I ran PBEsol in Quantum ESPRESSO 7.5 to find the biaxial strain in the (0001) plane at which ScInN2 (P3m1) reaches an elastic constant C13 of 109 GPa. The tolerance was 1 GPa. I can only run it at -3, -2, -1 and 0 %.

At 0 %, the first result is 107 GPa.

My first run sat at the very end of the available settings. Its value came out too low. So the search can only move in one direction. I ran -1 % next. The result is 110 GPa.

That is within the tolerance, so the search stops here.

An interpolation between the runs places exactly 109 GPa near -0.67 %.